The task is to find, among 14 crystals that contain zinc, a crystal whose band gap is 0.827 eV to within 0.100 eV. Each candidate is calculated in turn with LDA, using CP2K 2026.2. All calculations start from structures that were relaxed with PBE in a previous step. The following table shows the known mean atomic mass of all candidates.

| candidate | mean atomic mass (u) |
|---|---|
| MgZn2GeO4 (Cm) | 36 |
| MgZnSi2N4 (P2_1) | 25 |
| ZnCu (CsCl type) | 64 |
| ZnSnO3 (R32) | 46 |
| MgZnO2 (Pmn2_1) | 30 |
| ZnCd3Se2S2 (Cm) | 78 |
| Sc2ZnSe4 (spinel) | 67 |
| ZnAl2 (I4/mcm) | 40 |
| ZnIn2 (I4/mcm) | 98 |
| Zn2Sn2TeSe3 (Pmmm) | 92 |
| TiZnO3 (R-3) | 32 |
| Zn2Hg3Te3Se2 (R3m) | 127 |
| MgZn4CdO6 (Cm) | 41 |
| ZnGa2O4 (spinel) | 38 |

Since earlier results for crystals that contain zinc show that those with a higher mean atomic mass mostly have a smaller band gap, we let the mean atomic mass guide our choice.

Our first choice is ZnCd3Se2S2. Its band gap is 0.458 eV. Because the value is below the target, we look for a lower mean atomic mass and take Sc2ZnSe4 (67 u). Its result is 0.000 eV. Contrary to the rule of thumb, Sc2ZnSe4 takes us further from the target. Clearly the mean atomic mass does not decide everything, and the search goes on. Since we are below the target, the next candidate should have a lower mean atomic mass. We choose ZnSnO3, whose mean atomic mass is 46 u, and get 0.785 eV. This crystal is therefore the one we were looking for, and the search ends here.